The question is which of 8 crystals that contain boron reaches an elastic constant C44 of 122.8 GPa within 4.0 GPa. Each candidate gets its own PET-OMAD-S calculation in UPET 0.3.1. Below is the formation energy of each candidate, taken from earlier calculations.

```
candidate           formation energy (eV/atom)
B5As2PN2 (R3m)                         −0.0967
AlB2PN2 (P3m1)                         −0.6700
YIn2BN4 (I4/mmm)                       −0.0980
InB4Sb5 (R3m)                           0.3804
MoB (I4_1/amd)                         −0.5574
Sc6CdB2Sb (P4/mmm)                     −0.4749
BAs (zinc blende)                      −0.0228
Al6GaBSb8 (P-42m)                      −0.0111
```

I rely on a trend seen in earlier results for crystals that contain boron: those with a higher formation energy mostly have a lower elastic constant C44.

The first candidate is AlB2PN2, and its elastic constant C44 comes out as 130.7 GPa. Too high, so I move to a higher formation energy and pick MoB (−0.5574 eV/atom). The result is 184.4 GPa. With MoB the value went the wrong way, contrary to the rule of thumb. The formation energy alone does not decide it, and I go on. To bring the value down I go to a higher formation energy: B5As2PN2 at −0.0967 eV/atom gives 122.7 GPa. I stopped here, since this crystal fits the target of 122.8 GPa.